The question is which of 12 crystals that contain cadmium reaches a maximum atomic spin moment of 6.883 μB, give or take 0.100 μB. Each candidate gets its own PBE calculation in VASP.

Earlier calculations give us the mean nearest-neighbour distance for each candidate, listed here:

```
candidate,structure,mean nearest-neighbour distance (Å)
Cd4Fe2Te3Se3,Pm,2.6329
Cd3CoAgRu3,P4mm,2.7017
CdNiAu3Se4,P-43m,2.5582
MgCd2CuO4,Amm2,2.0453
ZnCd2NiSe4,Pm,2.4825
CdCoO3,R-3,1.9508
CdFeTe2,P-4m2,2.6767
ZnCdCu2O4,Pm,2.0056
Ba2SrCdFe2O6,C2/m,2.1577
CdNiS2,R3m,2.3192
CdFe4PbB4,Cmmm,2.1077
GdCdHg,P6_3/mmc,3.0381
```

Looking at earlier results for crystals that contain cadmium, we see that a larger mean nearest-neighbour distance usually comes with a larger maximum atomic spin moment. That tells us where to look. We begin with CdNiAu3Se4 and get a maximum atomic spin moment of 0.511 μB. This is too low. A crystal with a larger mean nearest-neighbour distance is next. This is GdCdHg, with a mean nearest-neighbour distance of 3.0381 Å. It gives 6.853 μB. This crystal fits, and the search ends after two runs.